### Which of the crystals of four elements has the wanted band gap

Question: which of 10 crystals of four elements has a band gap of 3.0 eV, within 0.1 eV? Method: PBE in GPAW 26.7.0, one candidate per run. PBEsol was used for the preceding structure relaxation. Known values of mean atomic mass for the candidates:

```
candidate,mean atomic mass (u)
ZrCoNiSi2 (I-4m2),53.00
AlGaAsP (Pm),50.65
Sn2Pb3Te3Se2 (Imm2),139.98
BaCaTi2O6 (P4/mmm),36.91
Na2CaZrS4 (Pc),38.19
Ti2CuAuSi4 (P-4m2),58.57
LiNb2HO6 (R3),28.98
Sr2TaSnO6 (P4/mmm),57.09
Mg2GeSn5O8 (Pm),52.67
SiGeSn2O8 (P2/m),38.84
```

Among crystals of four elements, those with a higher mean atomic mass mostly have a smaller band gap. The search uses this as a guide.

1. Mg2GeSn5O8 is calculated first. It gives 0.6 eV.
2. Below the target. The search turns to LiNb2HO6, whose mean atomic mass is 28.98 u, a lower value. Its result is 3.0 eV.

That is close enough to 3.0 eV. This crystal is the one looked for.